For LuGa3O6 (Cm), we look for the share of Ga replaced by Al that gives a lattice parameter c of 5.9080 Å (within 0.0200 Å). Calculations with MACE-MPA-0+D3(BJ) in MACE will tell us. Our choice is limited to 0, 33.3, 66.7 and 100 %. Any other setting is outside what we can compute.

We start at 0 %. The result is 5.9858 Å. We started at the extreme setting. The value was too high. So we can only move in one direction, and 66.7 % comes next. It gives 5.8656 Å.

A linear estimate gives about 43 %. We pick 33.3 %, the closest available setting. The run gives 5.9713 Å. Here we must stop. The results for 33.3 % and 66.7 % bracket the target of 5.9080 Å. Yet both miss the tolerance, and there is no setting between them. We report 66.7 % as the closest, with 5.8656 Å. Linear interpolation puts the target near 53 %.

Below, each run appears once, in the order in which it was made.

```
share replaced (%),c (Å)
0,5.9858
66.7,5.8656
33.3,5.9713
```